**Matching a required effective electron mass within crystals that contain gallium**

Of 8 crystals that contain gallium, which reaches an effective electron mass of 0.33 mₑ, within 0.01 mₑ? Calculations with MS2 in GPAW answer this, one candidate at a time. The minimum direct gap of each candidate, known from earlier calculations, is listed below.

| candidate | minimum direct gap (eV) |
|---|---|
| GaN (zinc blende) | 1.597 |
| AlGa2AsP2 (P3m1) | 1.805 |
| Be2GaN2Cl (P-6m2) | 1.442 |
| AlGaAg2S4 (I-4) | 1.800 |
| GaSb (zinc blende) | 0.424 |
| Al2GaAs3 (P3m1) | 1.568 |
| GaP (zinc blende) | 2.267 |
| GaAs (zinc blende) | 0.849 |

For crystals that contain gallium, earlier results link a larger minimum direct gap to a larger effective electron mass in most cases. The choice follows this rule. Starting with Al2GaAs3 gives an effective electron mass of 0.11 mₑ. The value lies below the target, so GaP is chosen for its larger minimum direct gap, 2.267 eV. It yields 0.33 mₑ. The result is within the tolerance. This crystal is the one sought, found after two runs.